**The formation energy of ZrSi3O8 (Fmm2) as a function of share of Si replaced by Sn**

At which share of Si replaced by Sn does the formation energy of ZrSi3O8 (Fmm2) come to −2.784 eV/atom, within 0.050 eV/atom? We answer this with calculations using PBE in GPAW 26.7.0. The settings available for the runs were 0, 33.3, 66.7 and 100 %, and no others.

Our first run is at 66.7 %, and it comes out at −2.100 eV/atom.
Since the value is too high and one run leaves the direction open, we add a run at 100 %, giving −1.754 eV/atom.
A linear estimate from the last two runs puts the target near 1 %, so we run at 0 %, the closest setting available, and get −2.814 eV/atom.
That is close enough to the target of −2.784 eV/atom, and the search stops after three runs.